Target density of InAs (zinc blende) reached through the biaxial strain in the (110) plane

At which biaxial strain in the (110) plane does the density of InAs (zinc blende) come to 5.543 g/cm³, within 0.008 g/cm³? This is determined with GFN1-xTB in tblite. Calculations are available for 0, +1, +2 and +3 % only.

At 0 %, the first run yields 5.595 g/cm³.

So far the value is too high. +2 % is tried next, since stretching a crystal usually lowers its density. It gives 5.493 g/cm³.

A linear estimate from the last two runs places the target at about +1.0 %, so the nearest available setting, +1 %, is used. It gives 5.545 g/cm³.

The target is thus met within the tolerance after three runs.